The biaxial strain in the (010) plane that gives Cd2Ag3BiO6 (C2/m) a chosen volume per atom

The target is a volume per atom of 15.411 Å³ for Cd2Ag3BiO6 (C2/m), within 0.020 Å³. The setting to vary is biaxial strain in the (010) plane. Each run uses r2SCAN in the unnamed plane-wave code. The settings at which a calculation may be performed are restricted to -3, -2, -1 and 0 %.

At 0 %, the first run yields 15.697 Å³. So far the result was too high. It is known that stretching a crystal usually gives it more volume. That pointed to -1 % as the next setting. The run gave 15.553 Å³. Draw a straight line through the last two results. It meets the target near -2.0 %. The closest setting is -2 %, which gives 15.416 Å³. The target is 15.411 Å³, and this is within the tolerance. We stop here.